## Which share of Rb replaced by Ag gives RbBr (rock salt) the wanted lattice parameter a

Aim: find the share of Rb replaced by Ag at which RbBr (rock salt) has a lattice parameter a of 6.544 Å, within 0.060 Å. Calculations with PET-OMAD-S in UPET 0.3.1. Settings that can be run are limited to 0, 25, 50, 75 and 100 %.

Starting at 0 %, the result is 6.845 Å. The starting setting was the end of the available range, and its value was too high. The search can move in one direction only. Next: 50 %, giving 6.271 Å. Straight-line estimate: 26 %. Next run at the nearest available setting, 25 %. Result 6.564 Å. That meets the target 6.544 Å within tolerance. Search stopped after three runs.

The table gives every run in order of execution.

| share replaced (%) | a (Å) |
|---|---|
| 0 | 6.845 |
| 50 | 6.271 |
| 25 | 6.564 |